This part searches for a value of the biaxial strain in the (001) plane that brings the minimum direct gap of GaP (zinc blende) to 1.43 eV. Results within 0.01 eV count as a match. The method is PBE, and the program is VASP. Runs are possible only at the following settings: -1, -0.5, 0, +0.5 and +1 %.

The first run, at 0 %, gives 1.59 eV. The first result is too high. It is not yet clear which way to go. To find out, a run at -1 % follows. It gives 1.65 eV. The last change took the value further from the target. The next setting, +0.5 %, lies in the opposite direction. It gives 1.51 eV. A straight line through the last two runs reaches the target at about +1.36 %. The nearest available setting is +1 %. It gives 1.43 eV. This is within the tolerance. The search is complete.